Locating the wanted transverse speed of sound among crystals with the Heusler structure

Task: find which of 14 crystals with the Heusler structure has a transverse speed of sound of 2.00 km/s, within 0.10 km/s. The transverse speed of sound is calculated for one candidate at a time with r2SCAN in the unnamed plane-wave code.

The table lists the volume per atom for each candidate, taken from earlier calculations.

```
candidate  volume per atom (Å³)
MnGaCo2                  11.433
Ac2ZnSn                  32.405
Al2NiRu                  12.486
Ti2NbPt                  15.873
V2FeMo                   12.853
AlRu2Mo                  14.049
LiSc2Rh                  17.516
Al2CoAg                  13.593
Al2RhRu                  13.175
TiAlNi2                  12.494
Ac2ZnHg                  31.418
Al2FeRh                  12.395
LiCo2Sn                  12.684
RuWGe2                   14.412
```

In earlier results on crystals with the Heusler structure, volumes per atom and transverse speeds of sound mostly move in opposite directions, a larger volume per atom going with a lower transverse speed of sound. The search relies on this.

1. The search starts with Al2NiRu, whose transverse speed of sound comes out as 3.77 km/s.
2. This is too high, so the next candidate has a larger volume per atom: Ac2ZnHg, with 31.418 Å³. It gives 1.55 km/s.
3. Too low. A candidate with a smaller volume per atom is next, Ti2NbPt (15.873 Å³), which gives 2.55 km/s.
4. The result lies above the target, so the search moves to a larger volume per atom. LiSc2Rh, at 17.516 Å³, gives 2.42 km/s.

After four runs, the search stops with no crystal found. The results and the guiding rule place the required volume per atom between 17.516 Å³ and 31.418 Å³. None of the remaining candidates lies there, and the nearest value obtained is 2.42 km/s, for LiSc2Rh.